# Finding the biaxial strain in the (001) plane that gives Mn3GaN (Pm-3m) the wanted density

For Mn3GaN (Pm-3m), we search for the biaxial strain in the (001) plane that gives a density of 7.65 g/cm³ within 0.01 g/cm³, calculating each setting with PBE in Quantum ESPRESSO. Keep in mind that calculations are available only at 0, +0.5, +1 and +1.5 %, so the answer has to be one of these settings.

The first run, at 0 %, gives 7.70 g/cm³. So far the result is too high. Recall that stretching a crystal usually lowers its density. Following that, we try +1 % next and obtain 7.59 g/cm³. A linear estimate from the last two points puts the target near +0.45 %. We take the closest setting, +0.5 %, and obtain 7.65 g/cm³. That is close enough to the target of 7.65 g/cm³, and the search ends after three runs.